Log: screening crystals that contain mercury by minimum direct gap

I am searching 10 crystals that contain mercury for a minimum direct gap of 0.181 eV, within 0.030 eV, calculating one candidate at a time with PBE in FLEUR. Geometries: relaxed earlier with PBEsol, then kept fixed for these calculations. The mean atomic mass is already known for every candidate and is listed below.

```
candidate,mean atomic mass (u)
MgZnHgS3 (P3m1),64.41
MgHgSe2 (R3m),95.71
Cd3HgTe4 (P3m1),131.03
Zn2HgTe3 (P6_3mc),119.02
HgH2 (rutile),67.54
Cd3HgSe4 (P-43m),106.71
MgHg2Te3 (I-4m2),134.71
Zn2HgSe2S (I-4m2),86.89
CdHgS2 (P6_3mc),94.28
ZnHgS2 (R3m),82.52
```

For crystals that contain mercury, earlier results suggest that when the mean atomic mass is higher, the minimum direct gap is mostly smaller. That guides my next pick. Candidate 1 is MgZnHgS3. Result: 0.975 eV. The result is above the target, so I picked Zn2HgSe2S, with a higher mean atomic mass of 86.89 u. Result: 0.476 eV. Linear estimate: mean atomic mass about 100.18 u. Nearest remaining: MgHgSe2, 95.71 u. Result: 0.296 eV. By a straight line through the last two points, the target lies at a mean atomic mass of about 101.34 u. Of the candidates left, Cd3HgSe4 is closest with 106.71 u. It gives 0.200 eV. Close enough to 0.181 eV. This is the one.